**Finding the biaxial strain in the (100) plane at which Al2Ga2SnO8 (C2/m) reaches a target minimum direct gap**

Calculations at the PBEsol level in the unnamed plane-wave code were used to locate the biaxial strain in the (100) plane at which Al2Ga2SnO8 (C2/m) attains a minimum direct gap of 2.78 eV, to within 0.02 eV. Runs can be carried out only at -1, 0, +1 and +2 %, with no intermediate settings.

The first run, at 0 %, gives 2.91 eV.

The result lies above the target. Because the direction of change is not yet known, a second run at +2 % was performed, which gives 2.65 eV.

The linear estimate based on the last two runs is about +1.0 %, and the closest setting that can be used, +1 %, gives 2.78 eV.

This agrees with the target of 2.78 eV within the tolerance, and the search therefore ends here.